The pressure at which the maximum zone-centre phonon frequency without LO shift of ZnSe (zinc blende) reaches 220 cm⁻¹, within 1 cm⁻¹, is sought by calculations with PBEsol in Quantum ESPRESSO. No settings other than 0, 1, 2 and 3 GPa were considered in the runs.

A first run at 1 GPa gives 215 cm⁻¹. As the result is too low and its dependence on the setting is not yet known, 3 GPa is tried as a second point. It yields 225 cm⁻¹. From the last two runs, a straight line suggests about 2.0 GPa. The closest setting available is 2 GPa, which yields 220 cm⁻¹. The target is thus met within the tolerance after three runs.